Setting the band gap of Si2GeN4 (Pm) by adjustment of pressure

For Si2GeN4 (Pm), the pressure is varied until the calculated band gap equals 6.00 eV within 0.02 eV. All runs use GLLB-SC in GPAW 26.7.0. The geometries were taken from an earlier relaxation with PBEsol. Only the following settings can be evaluated: 0, 1.5, 3, 4.5 and 6 GPa.

The search begins at 0 GPa, which gives 5.75 eV.

The first run, at the extreme setting, fell short of the target. The search is thus confined to one side, and the next run, at 1.5 GPa, gives 5.84 eV.

Drawing a straight line through the two most recent results gives an estimate of about 4.2 GPa. At 4.5 GPa, the nearest setting available, the value is 6.01 eV.

The result is close enough to the target, and the search stops after three runs.